The aim is to find the share of Ga replaced by Al at which GaPO4 (P3_121) has a mean nearest-neighbour distance of 1.5951 Å, within 0.0010 Å. The mean nearest-neighbour distance is calculated with SevenNet-0 in SevenNet. The available settings are restricted to 0, 33.3, 66.7 and 100 %.

The search starts at 66.7 %, which gives 1.5798 Å.

Too low. A second run at 100 % is needed to see which way the value moves. It gives 1.5738 Å.

Wrong direction. The next setting, 33.3 %, lies on the opposite side and yields 1.5870 Å.

The last step moved the value in the right direction but not far enough. The next run goes further, to 0 %, and gives 1.5954 Å.

This is within the tolerance of the target, and the search stops after four runs.

Interpolated between the calculated points, exactly 1.5951 Å lies at about 1.2 %.